Determination of the shear strain between [100] and [001] at which FeNiPt2 (P4/mmm) attains a target mean nearest-neighbour distance

The shear strain between [100] and [001] at which the mean nearest-neighbour distance of FeNiPt2 (P4/mmm) reaches 2.653 Å, within 0.002 Å, was sought by calculations at the PBE level with GPAW 26.7.0. The accessible settings are restricted to 0, +0.75, +1.5 and +2.25 %, and no runs are possible at any other value.

At 0 %, a value of 2.672 Å was obtained in the first run. A value above the target was obtained in the first run, which used a setting at one end of the range. The search is therefore continued on the one remaining side, with +1.5 %. The result is 2.652 Å. The target of 2.653 Å is thus met within the tolerance, and the search is ended after two runs.